Target maximum zone-centre phonon frequency without LO shift within crystals of four elements: candidate search

The maximum zone-centre phonon frequency without LO shift is calculated with r2SCAN in the unnamed code for one candidate at a time, until one of 13 crystals of four elements gives 673.41 cm⁻¹ within 20.00 cm⁻¹. Values of mean nearest-neighbour distance already calculated for the candidates are collected in the following table.

| candidate | mean nearest-neighbour distance (Å) |
|---|---|
| CsLiCrO4 (F-43m) | 1.9212 |
| NbAlWC (P-6m2) | 2.3079 |
| TaGaCd2As4 (Pmm2) | 2.4925 |
| NbNiWMo (F-43m) | 2.6955 |
| AlGa2AsP2 (C222_1) | 2.3810 |
| Zn3TeSeS (P3m1) | 2.4412 |
| Mg2ZnCdO4 (P4mm) | 2.0903 |
| Mg2GeSnSe6 (R3) | 2.6047 |
| Sr2ZnWO6 (I4/m) | 2.0692 |
| Zr2HfCN2 (P-3m1) | 2.2706 |
| AlGaAs2N4 (P3m1) | 1.9109 |
| La2MgCdAg4 (P4/mmm) | 3.1190 |
| AlInSbN (R3m) | 2.1559 |

In choosing among the candidates, use is made of the observation that, for crystals of four elements, a larger mean nearest-neighbour distance mostly goes with a lower maximum zone-centre phonon frequency without LO shift. The first candidate is NbAlWC, with a maximum zone-centre phonon frequency without LO shift of 651.08 cm⁻¹. Since the value is too low, Zr2HfCN2 is calculated next for its smaller mean nearest-neighbour distance of 2.2706 Å. The result is 596.24 cm⁻¹. The value for Zr2HfCN2 departs from the target despite the rule of thumb, indicating that the mean nearest-neighbour distance is not decisive by itself. The search proceeds. Since the value is too low, AlInSbN is calculated next for its smaller mean nearest-neighbour distance of 2.1559 Å. The result is 681.63 cm⁻¹. This crystal is therefore the one that was sought, and the search ends.